### Matching a prescribed elastic constant C11 within a set of crystals of space group P-3m1

Using the unnamed code with rVV10, elastic constant C11 is calculated candidate by candidate to find which of 14 crystals of space group P-3m1 reaches 71.25 GPa within 6.00 GPa. For each candidate, the mean nearest-neighbour distance from earlier calculations is shown below.

| candidate | mean nearest-neighbour distance (Å) |
|---|---|
| MoTeSe | 2.6422 |
| Ta3NbS8 | 2.4976 |
| Y2Ge2Te5 | 3.0319 |
| CdGe2I6 | 3.0514 |
| MgH2O2 | 1.1994 |
| WMoS4 | 2.4377 |
| TaWTe4 | 2.8024 |
| ZrTeSe | 2.8116 |
| SbTe | 3.0797 |
| TaWS4 | 2.4688 |
| NbPt3S8 | 2.4468 |
| Ga2GeBi2Te7 | 2.9949 |
| In2Ge2S5 | 2.5836 |
| ZrPt3S8 | 2.4546 |

Earlier results for crystals of space group P-3m1 indicate that those with a larger mean nearest-neighbour distance mostly have a lower elastic constant C11, which is used to guide the search.

Starting with MoTeSe yields 134.64 GPa.

Since the value is too high, SbTe is tried next, having a larger mean nearest-neighbour distance of 3.0797 Å. It yields 74.26 GPa.

Matching the target of 71.25 GPa, this crystal is the one sought, found after two runs.